This section concerns the strain along [100] under uniaxial stress needed for the band gap of LaSO (Cmce) to reach 1.367 eV, within a tolerance of 0.007 eV. I ran PBE calculations in CP2K at successive settings. I took the crystal structures from earlier relaxations performed with PBEsol. Calculations can be carried out only at the following settings: -1.5, -0.75, 0, +0.75 and +1.5 %.

I started the search at 0 %, which gave 1.406 eV. With the result above the target and no direction yet known, I tried +0.75 % next, which gave 1.369 eV. With this value inside the tolerance, I stopped the search after two runs in total.